Which of these 13 crystals of space group P-4m2 has a minimum optical phonon frequency of 51 cm⁻¹, within 8 cm⁻¹? We calculate the minimum optical phonon frequency one candidate at a time with PBEsol in Quantum ESPRESSO 7.5. From previous calculations we know the bulk modulus for every candidate. Here they are:

| candidate | bulk modulus (GPa) |
|---|---|
| Ge3C | 102 |
| SiSnC2 | 175 |
| Mg2TeS | 45 |
| YScN2 | 132 |
| GaAl3As4 | 72 |
| Mn2SeO | 79 |
| Zr2SiGeS2 | 137 |
| GaBN2 | 264 |
| Zn3HgSe4 | 61 |
| B2SbAs | 120 |
| ZnCd2HgS4 | 65 |
| Al2Ga3InN6 | 183 |
| Al2TeC | 93 |

For crystals of space group P-4m2, past results suggest that a higher minimum optical phonon frequency usually comes with a higher bulk modulus. We pick candidates with that in mind. The search opens with GaAl3As4. Its minimum optical phonon frequency is 71 cm⁻¹. Too high. Going to a lower bulk modulus, we tried Zn3HgSe4 (61 GPa) and got 26 cm⁻¹. The result is below the target, so the next pick has a higher bulk modulus. That is ZnCd2HgS4, with 65 GPa, and it gives 26 cm⁻¹. After three runs, we have not found the crystal we were looking for. The results and the search rule point to a bulk modulus between 65 GPa and 72 GPa, aiming at 51 cm⁻¹, yet no candidate left to try has a value there. Of everything computed, GaAl3As4 came closest with 71 cm⁻¹.